The question addressed here is at which number of layers the band gap of SnS2 (P6_3mc) comes to 2.29 eV, allowing a deviation of 0.01 eV. Calculations with HSE06, run in VASP 6.6.1, are used to answer it. The calculations start from crystal structures that had previously been relaxed with r2SCAN+D3(BJ). The settings available for runs are 1, 2, 3 and 4 layers, and each run uses exactly one of them.

A first calculation at 2 layers returns 2.35 eV. This is too high, and a single run does not show which way to move, so a second run is made at 1 layer, which gives 2.47 eV.

The last change went the wrong way. A run on the other side, at 3 layers, returns 2.29 eV. As this lies within the tolerance of the target, the search ended at this point.